# Which of the films with (100) faces meets a target ionisation energy

Target: an ionisation energy of 5.998 eV, within 0.100 eV. Candidates: 11 films with (100) faces. Method: HSE06@PBE in GPAW, one candidate per run. Before these calculations, all structures had been relaxed with PBE.

From earlier calculations, the candidates have the following band gaps:

```
candidate      crystal structure    film  band gap (eV)
AlIn2N3(100)              Cmc2_1  15.4 Å           1.73
AlGaO3(100)                 C2/m   5.9 Å           4.70
LiBeAs(100)               P4/nmm   7.5 Å           1.94
As2Te3(100)                 C2/m  20.9 Å           0.86
MgO(100)                P4_2/mnm  13.9 Å           4.50
KMgSb(100)                P4/nmm   9.7 Å           1.51
KMgAs(100)                P4/nmm   9.2 Å           1.51
GaInTeSe(100)                 C2   4.2 Å           1.93
Ga2InN3(100)              Cmc2_1  10.0 Å           2.15
Ga2AsP(100)                 C2/m  13.1 Å           0.70
BaCdSbF(100)              P4/nmm   9.3 Å           1.31
```

Among films with (100) faces, earlier results link a larger band gap to a higher ionisation energy in most cases. The search uses this.

1. The first run, on As2Te3(100), yields 5.045 eV.
2. A larger band gap should raise the result, so KMgSb(100) (1.51 eV) follows and gives 3.893 eV.
3. The value of KMgSb(100) went the wrong way, so the band gap does not settle the result on its own. The search continues. Since the result lies below the target, MgO(100) comes next, with a larger band gap of 4.50 eV. Its value is 6.827 eV.
4. Above the target. Next is Ga2InN3(100), whose band gap is smaller at 2.15 eV, giving 6.823 eV.
5. The value exceeds the target, which points to a smaller band gap. AlIn2N3(100), with 1.73 eV, gives 5.980 eV.

With this result, the crystal sought is found after five runs.